## Finding the biaxial strain in the (0001) plane that gives Al2SbP (R3m) the wanted density

The question here is at which biaxial strain in the (0001) plane the density of Al2SbP (R3m) reaches 3.42 g/cm³, within 0.01 g/cm³. I answer it with calculations using PET-MAD-S 1.6 in UPET 0.3.1. For reference, the settings that can be run are -1.6, -0.8, 0, +0.8 and +1.6 %. Values in between cannot be computed directly.

The first run, at 0 %, gives 3.46 g/cm³.

The value so far is too high. Since stretching a crystal usually lowers its density, the next run moves to +0.8 %, which gives 3.42 g/cm³. That is close enough to the target of 3.42 g/cm³, and the search stops after two runs.